Selecting from films with (11-20) faces by their electron affinities

The search concerns 15 films with (11-20) faces, and the goal is an electron affinity of 3.299 eV, within 0.080 eV. With PBE0@PBE in GPAW, the candidates are calculated one at a time. The structures used here are those obtained from a preceding relaxation with PBE. For every candidate the band gap is already known from earlier calculations. The table below collects these values.

| candidate | crystal structure | film | band gap (eV) |
|---|---|---|---|
| GaAlAs2(11-20) | – | 10 Å, As at the surface | 2.08 |
| MgZnCdTe3(11-20) | P3m1 | 4.5 Å | 3.76 |
| MgZnO2(11-20) | R-3m | 6.1 Å | 3.46 |
| AlN(11-20) | wurtzite | 7.8 Å | 4.63 |
| ZnCdSe2(11-20) | P3m1 | 4.2 Å | 3.96 |
| AlGaInP3(11-20) | P3m1 | 6.0 Å | 1.97 |
| InN(11-20) | – | 7 Å, In at the surface | 1.67 |
| Al2SbAs(11-20) | R3m | 8.5 Å | 2.14 |
| BaSb2O6(11-20) | P-31m | 10.8 Å | 4.63 |
| GaAlP2(11-20) | P3m1 | 3.9 Å | 3.59 |
| MgZnSeS(11-20) | P3m1 | 12.1 Å | 4.05 |
| BaHgO2(11-20) | R-3m | 8.4 Å | 4.38 |
| BeCdTeSe(11-20) | P3m1 | 10.4 Å | 3.09 |
| GeTe(11-20) | R3m | 8.5 Å | 1.69 |
| YAl2InN4(11-20) | P3m1 | 5.1 Å | 2.50 |

Within films with (11-20) faces, earlier results show the electron affinity mostly falling as the band gap rises, so that a larger band gap points to a smaller electron affinity. This guides the selection. A first calculation, for AlN(11-20), yields an electron affinity of 2.314 eV. This is too low, so a crystal with a smaller band gap comes next: MgZnO2(11-20), with 3.46 eV. It gives 3.240 eV. Since this falls within the tolerance, the search is complete and this crystal is the answer.